The search concerns Pt3Se5S (P3m1): which biaxial strain in the (0001) plane gives a mean nearest-neighbour distance of 2.510 Å, within 0.001 Å? It is carried out with PBE+D3(BJ) in GPAW 26.7.0. Only the settings 0, +1, +2 and +3 % can be used for runs.

A first run at +3 % gives 2.529 Å. The value so far is too high. Since stretching a crystal usually moves its atoms apart, +1 % was run next. It gave 2.511 Å. With this, the target of 2.510 Å is matched within the tolerance. The search ends here.